We sought the pressure at which the lattice parameter a of Li2CN2 (I4/mmm) reached 3.4638 Å to within 0.0100 Å, using PBEsol calculations in SIESTA 5.4.2. Runs were possible only at 0, 3, 6 and 9 GPa.

At 0 GPa, the first result was 3.7453 Å. Because pressure usually shortens the lattice parameters, and the value so far was too high, we moved to 6 GPa. It gave 3.5420 Å. From a straight line through the last two points, the target lay at about 8.3 GPa. The run at 9 GPa, the nearest setting, gave 3.4613 Å. It was within the tolerance, so the search stopped there.